Which of these 9 crystals that contain germanium has an elastic constant C33 of 140.79 GPa, within 8.00 GPa? We find out by calculating elastic constant C33 for one candidate after another with PET-OMAD-S in UPET.

Here is the volume per atom of each candidate, from earlier calculations:

| candidate | volume per atom (Å³) |
|---|---|
| Sc2GeS4 (I-4m2) | 19.921 |
| Si3Ge11 (R3m) | 22.082 |
| GeSn2Pb4C (P-4m2) | 30.911 |
| BaMgAgGe2 (I-4m2) | 22.894 |
| Si14GePb (P-42m) | 21.121 |
| Ge7Sn3 (R3m) | 26.272 |
| TaSiGe2 (P-4m2) | 22.637 |
| TaSiGe (P4/nmm) | 15.839 |
| HfGeN2 (P4/mmm) | 11.455 |

Here's a helpful pattern: among crystals that contain germanium, the volume per atom and the elastic constant C33 tend to move in opposite directions. A larger volume per atom mostly means a lower elastic constant C33.

Starting with TaSiGe, the result is 301.96 GPa. The value being too high, the search turns to TaSiGe2, which has a larger volume per atom (22.637 Å³). Its calculated value is 144.72 GPa. So this is the crystal we were looking for.